Picking one of the elemental crystals by its c-axis Drude plasma energy

Among 9 elemental crystals, we are looking for one whose c-axis Drude plasma energy is 10.490 eV, to within 0.080 eV. Each candidate is calculated in turn with WC in FLEUR. The structures used here come from an earlier relaxation with PBEsol. Here are the values of Fermi velocity for the candidates, known from earlier calculations.

```
candidate  structure  mean Fermi velocity (×10⁵ m/s)
Li               hcp                            7.70
Ru               hcp                            7.02
Os               hcp                            7.99
Sn            I4/mmm                           15.50
Zn               hcp                           14.61
Tc               hcp                            5.20
Re               hcp                            5.19
Au            I4/mmm                           13.44
Tl               hcp                           11.63
```

We can use what earlier results tell us about elemental crystals. In these, the ones with a higher Fermi velocity mostly also have a higher c-axis Drude plasma energy, and this steers the search. We begin with Tl, which gives 8.667 eV. Too low. The next candidate should have a higher Fermi velocity, so we pick Sn, with 15.50 ×10⁵ m/s, and get 11.074 eV. A linear estimate from the last two results suggests a Fermi velocity of roughly 14.56 ×10⁵ m/s. Zn, with 14.61 ×10⁵ m/s, is the nearest candidate left, and its result is 10.585 eV. Joining the last two results with a straight line points to a Fermi velocity of about 14.44 ×10⁵ m/s. Among the remaining crystals, Au is closest with 13.44 ×10⁵ m/s. It yields 8.904 eV. At this point the search has run out of candidates. Based on what we have computed and on the rule we followed, a crystal with a Fermi velocity between 13.44 ×10⁵ m/s and 14.61 ×10⁵ m/s is what we need, yet no untried candidate has one. Of everything computed in four runs, Zn came closest with 10.585 eV.